Which of 15 films that contain tantalum has a density of states near the Fermi level of 0.54 states/eV per atom, to within 0.02 states/eV per atom, is determined by calculating one candidate after another with PBE in the unnamed code. The following table lists the mean nearest-neighbour distance of the candidates as determined in earlier calculations.

| candidate | crystal structure | film | mean nearest-neighbour distance (Å) |
|---|---|---|---|
| Ta3NbWC5(100) | – | 9 Å, W at the surface | 2.09 |
| TaMoCN(11-20) | P3m1 | 5.9 Å | 2.07 |
| Ta3SiGe5(001) | C2 | 20.3 Å | 2.61 |
| Zr3Ta2C5(100) | R-3m | 5.6 Å | 2.08 |
| TaNbCN(11-20) | R3m | 7.9 Å | 2.10 |
| Ti3Ta3Cu2Ru4(10-10) | P-3m1 | 3.8 Å | 2.47 |
| TaWMo2(010) | Cmm2 | 9.1 Å | 2.72 |
| Ta3Mo2Si10(0001) | – | 11 Å, Mo at the surface | 2.54 |
| TiTa3NbC5(100) | – | 9 Å, Ti at the surface | 2.10 |
| TiTaN2(10-10) | P-3m1 | 7.6 Å | 2.11 |
| TaVC2(110) | P4/mmm | 4.3 Å | 2.07 |
| Ta3CN2(010) | Amm2 | 13.8 Å | 2.07 |
| YTaGa6(100) | I4mm | 6.0 Å | 2.80 |
| Ta4NbC5(100) | C2/m | 4.6 Å | 2.06 |
| TaSi2SnC2(11-20) | P3m1 | 9.3 Å | 2.04 |

In earlier results for films that contain tantalum, the mean nearest-neighbour distance and the density of states near the Fermi level mostly increase together. This relation, limited to films that contain tantalum, served as a guide in the search.

The calculation for TaMoCN(11-20), chosen as the first candidate, gives 0.43 states/eV per atom. A crystal with a larger mean nearest-neighbour distance is required because the result lies below the target. TaNbCN(11-20), with a mean nearest-neighbour distance of 2.10 Å, is calculated next and gives 0.40 states/eV per atom. Contrary to the expected trend, the value for TaNbCN(11-20) lies further from the target. This shows that the mean nearest-neighbour distance is not the only relevant factor, and further candidates are calculated. A crystal with a larger mean nearest-neighbour distance is required because the result lies below the target. TiTaN2(10-10), with a mean nearest-neighbour distance of 2.11 Å, is calculated next and gives 0.55 states/eV per atom. This crystal is thus the one sought, and no further candidates were calculated. In total, three runs were made.